Finding the right pressure for a chosen volume per atom in Pt3Sn (Cu3Au type)

We look for the pressure that gives Pt3Sn (Cu3Au type) a volume per atom of 16.23 Å³, within 0.02 Å³. Each run is a PET-OMat-S calculation in UPET 0.3.1. Runs were possible at a fixed set of settings only. These were 0, 2, 4 and 6 GPa.

The search begins at 0 GPa, with a result of 16.72 Å³. It is known that pressure lowers the volume per atom. With the value too high, the search turns to 2 GPa. The result there is 16.55 Å³. A straight line through the last two runs hits the target at about 5.8 GPa. The nearest available setting is 6 GPa. It gives 16.24 Å³. This is close enough to the target of 16.23 Å³. The search stops after three runs.